**Biaxial strain in the (001) plane required for a target band gap in SiO2 (I-42d)**

Sought: the biaxial strain in the (001) plane that gives SiO2 (I-42d) a band gap of 6.60 eV ± 0.01 eV. Method: rSCAN. Program: VASP. Calculations are available only at -1, 0, +1 and +2 %.

Run 1: 0 %, result 6.55 eV. The value falls short of the target. One run does not show which way to go, so the next is at -1 %, giving 6.60 eV. This satisfies the tolerance for the target value 6.60 eV, and the search ends after two runs.